## Finding the biaxial strain in the (111) plane that gives BP (zinc blende) the wanted density

At which biaxial strain in the (111) plane does BP (zinc blende) have a density of 3.16 g/cm³? We accept a deviation of 0.01 g/cm³. The calculations use PET-MAD-S 1.6 in UPET 0.3.1. Pick the setting from this list: -3.6, -2.4, -1.2 and 0 %. Other values cannot be run.

We start at 0 %. The result is 2.97 g/cm³.

The current value is too low. Because stretching a crystal usually lowers its density, the next setting is −1.2 %. This run gives 3.03 g/cm³.

From the last two runs, a straight line points to about −3.8 %. We use −3.6 %, the nearest available setting. The result is 3.16 g/cm³.

We are close enough to 3.16 g/cm³ now, so we stop. In total we made three runs.